## The biaxial strain in the (11-20) plane at which GaSe (P-6m2) reaches a target density

I looked for the biaxial strain in the (11-20) plane at which the density of GaSe (P-6m2) reaches 5.142 g/cm³, within 0.020 g/cm³, by calculating it with PET-MAD-S 1.6+D3(BJ) in UPET. Only -2, -1, 0, +1 and +2 % can be used as settings.

I started at 0 %, which gives 5.063 g/cm³. I found the value to be too low. As stretching a crystal usually lowers its density, the next setting to try was −2 %, and it gave 5.231 g/cm³.

Drawing a straight line through the two most recent results puts the target at roughly −0.9 %. The nearest setting I can use is −1 %. It gives 5.150 g/cm³. This meets the target: at −1 %, the value is 5.150 g/cm³.